## Biaxial strain in the (001) plane as a means of setting the density of CoB (Pnma)

This entry records the search for the biaxial strain in the (001) plane at which the density of CoB (Pnma) reaches 7.51 g/cm³, within 0.01 g/cm³. Each run is a CHGNet 0.3.0 calculation performed in the chgnet package. Calculations are available only at the following settings: -2.25, -1.5, -0.75 and 0 %.

The initial setting is −1.5 %, and the corresponding result is 7.55 g/cm³.

So far the result is too high. It is known that stretching a crystal usually lowers its density. The search therefore moves to −0.75 %, which yields 7.51 g/cm³.

This value meets the target of 7.51 g/cm³ within the tolerance, which concludes the search.